In this exercise, the thickness of a film with (11-20) faces is varied until the mean nearest-neighbour distance of VGaC2 (R3m) equals 1.8832 Å within 0.0007 Å. The values are calculated with PBEsol using GPAW. Calculations are available only at the following settings: 4.9, 6.5, 8.2 and 9.8 Å.

Starting at 4.9 Å, we obtain 1.8672 Å.

The first run was placed at one end of the range of settings, and its result came out too low. Only settings on one side are left to try, so the search moves to 6.5 Å, which gives 1.8754 Å.

We have moved the right way but have not yet gone far enough. A run at 8.2 Å gives 1.8813 Å.

Since the last step moved toward the target without reaching it, we continue to 9.8 Å, where the result is 1.8831 Å.

This lies within the tolerance of the target, and the search ends here after four runs.